# The volume per atom of crystals of space group R-3m: a screening

We search 9 crystals of space group R-3m for one whose volume per atom equals 11.720 Å³ within 0.500 Å³. Each candidate in turn gets a calculation with r2SCAN in VASP 6.6.1.

The following table shows the mean atomic mass, known in advance for every candidate.

| candidate | mean atomic mass (u) |
|---|---|
| B6As | 20.0 |
| LuTlS2 | 110.9 |
| InAuS2 | 94.0 |
| HfFe3 | 86.5 |
| Hf2Nb3N5 | 70.6 |
| TaW | 182.4 |
| BaC2 | 53.8 |
| HfTaSi2 | 103.9 |
| MnPdO2 | 48.3 |

To choose among the candidates, the search uses what earlier results show for crystals of space group R-3m, namely that a higher mean atomic mass mostly comes with a larger volume per atom. The search starts with LuTlS2, whose volume per atom comes out as 25.077 Å³. The result lies above the target. We therefore turn to MnPdO2, whose mean atomic mass of 48.3 u is lower, and obtain 11.589 Å³. So the search ends here, with the crystal it looks for.